Setting the pressure for a target lattice parameter a in Ti2V2AlN3 (P6_3mc)

We look for the pressure that gives Ti2V2AlN3 (P6_3mc) a lattice parameter a of 2.941 Å, within 0.002 Å, using PBE calculations in VASP 6.6.1. The available runs cover 0, 4, 8 and 12 GPa and nothing in between.

We start at 0 GPa and obtain 2.960 Å. It is known that pressure usually shortens the lattice parameters. With the current value too high, the search moves to 8 GPa and obtains 2.926 Å. A straight line through the last two runs reaches the target at about 4.5 GPa. The nearest available setting is 4 GPa, which gives 2.942 Å. This result falls inside the tolerance, and the search stops here.